Finding the biaxial strain in the (001) plane that gives CaF2 (rutile) a prescribed band gap

For CaF2 (rutile), the band gap depends on the biaxial strain in the (001) plane. The aim is to find the setting that gives 8.912 eV within a tolerance of 0.005 eV, and HSE06@PBE calculations in GPAW are used for this. The crystal structures had been relaxed with PBE before these calculations were made. Only a limited set of settings is available for the calculations, namely 0, +1.2, +2.4 and +3.6 %.

A starting value of 8.924 eV is obtained at 0 %.

A result that is too high was obtained at the extreme setting used first. Hence only the settings on the remaining side need be considered. With +1.2 %, the value 8.911 eV is found. This is within the tolerance, and the search is ended.